**Adjusting the biaxial strain in the (001) plane to reach a set mean nearest-neighbour distance in HfTiPb2O6 (Pmm2)**

The aim was to find the biaxial strain in the (001) plane for which HfTiPb2O6 (Pmm2) has a mean nearest-neighbour distance of 2.046 Å, to a tolerance of 0.001 Å. Calculations were carried out with PBEsol in Quantum ESPRESSO 7.5. Runs are available at 0, +0.8, +1.6 and +2.4 % and at no other settings.

An initial calculation at 0 % returned 2.039 Å. It is known that stretching a crystal usually moves its atoms apart. With the current value too low, the search moved to +0.8 %, where the result was 2.044 Å. The value moved towards the target without reaching it. A further calculation at +1.6 % returned 2.049 Å. No setting met the tolerance. The target of 2.046 Å lies between the results for +0.8 % and +1.6 %, which are neighbouring settings, but neither result is close enough. The nearer of the two is +0.8 %, with 2.044 Å, and linear interpolation between them places the target at about +1.12 %.